Here the target is an effective hole mass of 0.241 mₑ, within 0.030 mₑ. There are 9 crystals with the half-Heusler structure to choose from. We work through them one at a time with PBEsol in VASP. Below is the minimum direct gap for each candidate. These values come from earlier calculations.

<table>
<tr><th>candidate</th><th>minimum direct gap (eV)</th></tr>
<tr><td>ScNiP</td><td>1.4</td></tr>
<tr><td>LiZnSb</td><td>0.8</td></tr>
<tr><td>HfNiSi</td><td>1.1</td></tr>
<tr><td>ZrRhAs</td><td>1.4</td></tr>
<tr><td>TaFeSb</td><td>1.5</td></tr>
<tr><td>CaHF</td><td>4.9</td></tr>
<tr><td>ScPtSb</td><td>0.9</td></tr>
<tr><td>HfPdSn</td><td>1.3</td></tr>
<tr><td>VFeBi</td><td>1.0</td></tr>
</table>

In crystals with the half-Heusler structure, minimum direct gap and effective hole mass mostly move together. Those with a larger minimum direct gap tend to have a larger effective hole mass. We choose with this in mind. Our first choice is HfNiSi. The calculation gives 0.707 mₑ. A smaller minimum direct gap should bring the value down. So we try LiZnSb, at 0.8 eV. The result is 0.109 mₑ. The last two results, joined by a straight line, point to a minimum direct gap of roughly 0.9 eV. Next: ScPtSb (0.9 eV), result 0.226 mₑ. That matches 0.241 mₑ. The search ends after three runs.